Which share of Co replaced by Rh brings the lattice parameter b of Co2CuAg (Cm) to 4.663 Å, within 0.010 Å? Calculations with MACE-MPA-0, carried out in MACE, settle this. Calculations can be run only at the settings 0, 25, 50, 75 and 100 %.

The search starts at 50 %, where the value is 4.571 Å. The first result is too low. A second run at 100 % is needed to see the trend, and it gives 4.684 Å. The target lies between the results at 50 % and 100 %. The next run is therefore at 75 %, between the two, and gives 4.658 Å. This lies within the tolerance. The search ends here.